## Tuning the mean nearest-neighbour distance of NbPt2 (Immm) by varying the thickness of a film with (001) faces

At what thickness of a film with (001) faces does the mean nearest-neighbour distance of NbPt2 (Immm) reach 2.819 Å, to within 0.001 Å? We answer this with calculations using MACE-MPA-0 in MACE 0.3.16. The runs are restricted to 4.2, 8.5, 12.7 and 16.9 Å, and no other settings can be used.

The first calculation is made at 4.2 Å and gives 2.831 Å. At the extreme setting the value is too high. With no setting further out to try, the search has to continue on the opposite side, and 8.5 Å is the next candidate. Its result is 2.829 Å. The direction was right but the step too short, so we continue to 16.9 Å, which gives 2.818 Å. The target of 2.819 Å is met within the tolerance, and the search ends here.